For 8 films with (110) faces, the question is which one reaches a minimum direct gap of 2.61 eV within 0.08 eV. One candidate after another is calculated with RPBE, using SIESTA.

Each candidate's mean nearest-neighbour distance, from earlier calculations, appears in the table below.

| candidate | crystal structure | film | mean nearest-neighbour distance (Å) |
|---|---|---|---|
| SiGeO4(110) | I4_1md | 4.3 Å | 1.77 |
| BSb(110) | zinc blende | 7.4 Å | 2.27 |
| AlN(110) | zinc blende | 10.9 Å | 1.87 |
| ZrSiO4(110) | I4_1/amd | 9.4 Å | 1.74 |
| KNaAu2(110) | P4/mmm | 5.3 Å | 3.15 |
| Sn4PbTe5(110) | I4/mmm | 6.4 Å | 3.02 |
| TiO2(110) | rutile | 6.6 Å | 1.87 |
| LuN(110) | rock salt | 10.1 Å | 2.26 |

Guided by earlier results for films with (110) faces, in which a larger mean nearest-neighbour distance mostly came with a smaller minimum direct gap, the search picks its candidates accordingly.

First in line is ZrSiO4(110). Its calculated minimum direct gap is 4.21 eV. The value is above the target. Moving to a larger mean nearest-neighbour distance, the search turns to BSb(110) (2.27 Å), which gives 1.11 eV. A smaller mean nearest-neighbour distance is needed after this low result, and AlN(110), at 1.87 Å, is calculated next, giving 2.64 eV. This crystal is therefore the one sought, and the search ends.